Finding the biaxial strain in its plane that gives GaInTeSe (single layer) a desired minimum direct gap

Here the question is at which biaxial strain in its plane the minimum direct gap of GaInTeSe (single layer) comes to 0.544 eV (within 0.010 eV). Calculations with PBEsol in Quantum ESPRESSO 7.5 provide the answer. Runs are available at -1.2, 0, +1.2 and +2.4 % and at no other settings.

Beginning at 0 %, we find 0.389 eV. Since the result is too low and one run alone does not show the direction, a second run followed at -1.2 %. It yields 0.315 eV.

A straight line through the last two runs reaches the target at about +2.5 %. The nearest available setting is +2.4 %, which gives 0.548 eV. The result falls within the tolerance, so this setting is the one we keep.